## On the strain along [010] under uniaxial stress required for a given uniaxial stress of Zr6HfTiN8 (P2/m)

At what strain along [010] under uniaxial stress does the uniaxial stress of Zr6HfTiN8 (P2/m) reach −6.00 GPa, to within 1.00 GPa? This question is addressed here by calculations with r2SCAN in VASP. The set of settings at which calculations were possible is limited to -3, -1.5, +1.5 and +3 %.

At +3 %, the initial run yields 10.35 GPa.

At this stage the result is too high. It is known that more stretching needs more tensile stress, and the search therefore moves to +1.5 %. This setting gives 5.45 GPa.

The last two results, joined by a straight line, indicate a setting of about −2.0 %. The next run uses the closest available value, −1.5 %, and gives −5.85 GPa.

The target is thus reached within the tolerance, and the search ends here.